**Targeting a specified uniaxial stress in Si5Ge (P-3m1) through control of strain along [0001] under uniaxial stress**

This search seeks the strain along [0001] under uniaxial stress for which Si5Ge (P-3m1) has a uniaxial stress of 3.45 GPa, with a tolerance of 0.30 GPa. Each run is a PBEsol calculation performed in GPAW. Within this study, a crystal can be evaluated at -2, -1, +1 and +2 % only.

Starting at -1 %, one obtains -1.73 GPa. So far the value is too low. It is known that more stretching needs more tensile stress. The search therefore moves to +2 %, and the result is 3.36 GPa. This is within the tolerance around the target, and no further runs are needed. The search required two runs in total.